Calculations with PBE in VASP are used to establish the biaxial strain in the (100) plane that gives TaVO4 (Cmmm) a volume per atom of 11.18 Å³, to within 0.02 Å³. Runs are limited to the following settings: -1, -0.5, 0, +0.5 and +1 %.

The initial run is carried out at 0 % and gives 11.29 Å³. A value that is too high has been obtained up to this point. Given that stretching a crystal usually gives it more volume, the next run is made at −0.5 %. The result is 11.19 Å³. With this result inside the tolerance, the search is complete after two runs.